# A search among crystals that contain selenium for a prescribed effective hole mass

The target is an effective hole mass of 0.14 mₑ, within 0.02 mₑ, among 12 crystals that contain selenium. The effective hole mass is obtained for one candidate at a time from PBEsol calculations in GPAW 26.7.0. The crystal structures used here had previously been relaxed with PBE.

For each candidate, the band gap has been obtained in earlier calculations. These values are as follows.

| candidate | structure | band gap (eV) |
|---|---|---|
| Zn3Be3Se2S4 | Cm | 2.71 |
| GeSn2Te2Se | P3m1 | 0.40 |
| NaLi2TiCuSe4 | P-42m | 1.49 |
| Tl3AsSeS2 | Cm | 1.05 |
| ZnCd5SeS5 | P3m1 | 0.60 |
| Mg4Zn4Te5Se3 | Pm | 1.06 |
| Zn4TeSe2S | Ama2 | 1.00 |
| BaLi2Se2 | I4/mmm | 1.60 |
| ZnCd2TeSe2 | Imm2 | 0.34 |
| Zn4TeSe2S | Aem2 | 1.03 |
| Ge6SnTe6Se | Cm | 0.43 |
| MgBeSe2 | P6_3mc | 2.50 |

Among crystals that contain selenium, a larger band gap has mostly gone with a larger effective hole mass in earlier results, and the search makes use of this.

For MgBeSe2, the first candidate, the calculated effective hole mass is 0.52 mₑ.

Since the value is too high, a candidate with a smaller band gap follows, namely NaLi2TiCuSe4 with 1.49 eV. The calculation gives 1.06 mₑ.

Contrary to expectation from the rule of thumb, the result for NaLi2TiCuSe4 moved away from the target. The band gap is thus only a partial guide, and the search goes on. As the value exceeds the target, the next candidate is chosen with a smaller band gap. This is ZnCd2TeSe2 (0.34 eV), which yields 0.11 mₑ.

A straight line through the last two results puts the target at a band gap of about 0.38 eV. GeSn2Te2Se comes nearest among those left, at 0.40 eV. It gives 0.15 mₑ.

This crystal is therefore the one sought, and the search ends.